## Search among crystals that contain antimony for a target effective electron mass

Which of 12 crystals that contain antimony has an effective electron mass of 0.186 mₑ, within 0.020 mₑ? To answer this, r2SCAN calculations in VASP 6.6.1 were run for one candidate at a time. The minimum direct gap of each candidate was known from earlier calculations and is listed below.

```
candidate,minimum direct gap (eV)
Ga8Sb2As3P3 (Pm),0.480
Ga3Sb2As5 (Imm2),1.331
Al2GaSb2P (Imm2),0.875
CsZnSb (P-6m2),0.865
Ga6SbAs2P3 (Cm),0.767
Al8Ga2Sb5AsP4 (C2),1.095
Ga4SbAs2P (P-42m),0.527
GaSb3As4 (R3m),0.686
PbSb2O6 (P-31m),2.925
Al5Sb3Te3 (Pmm2),1.257
Al7Sb2As2P3 (R3m),1.113
KSbS2 (C2/c),1.890
```

Among crystals that contain antimony, a larger minimum direct gap had mostly gone with a larger effective electron mass in earlier results. The search used this as a guide, within crystals that contain antimony only.

The first calculation, for Ga4SbAs2P, returned 0.055 mₑ.

Since the value fell short of the target, Al8Ga2Sb5AsP4 was chosen for its larger minimum direct gap of 1.095 eV. Its result was 0.237 mₑ.

From the last two points, a straight line gave about 0.936 eV for the minimum direct gap at the target. Al2GaSb2P, with 0.875 eV, was nearest among those left and gave 0.198 mₑ.

With this result inside the tolerance, the crystal was identified and no further candidates were examined. The search used three runs.